### Which of the crystals of two elements has the density we need

Which of these 13 crystals of two elements has a density of 3.2 g/cm³, to within 0.3 g/cm³? We work through them one at a time with optB88-vdW in SIESTA 5.4.2.

The table below lists the mean atomic mass of each candidate, which is already known.

| candidate | mean atomic mass (u) |
|---|---|
| CdTe (wurtzite) | 120 |
| PtRu (CsCl type) | 148 |
| Ga3Ge2 (R-3m) | 71 |
| PtS (P4_2/mmc) | 114 |
| MgO (wurtzite) | 20 |
| LaMg (CsCl type) | 82 |
| SrSi2 (P4_132) | 48 |
| Ti2Pd (I4/mmm) | 67 |
| RuSi2 (fluorite) | 52 |
| PbCl2 (fluorite) | 93 |
| CdO (rock salt) | 64 |
| Ti2Mo3 (R-3m) | 77 |
| WS2 (R3m) | 83 |

Earlier results tell us that for crystals of two elements, the density is mostly higher when the mean atomic mass is higher. That guides the choice here.

Our first calculation is for PtRu: 16.2 g/cm³. Too high. The next candidate is MgO, with a lower mean atomic mass of 20 u, and it gives 2.7 g/cm³. That is too low, so next we take a crystal with a higher mean atomic mass: SrSi2, whose mean atomic mass is 48 u. It gives 3.4 g/cm³. That meets the target of 3.2 g/cm³ within the tolerance, and the search stops here.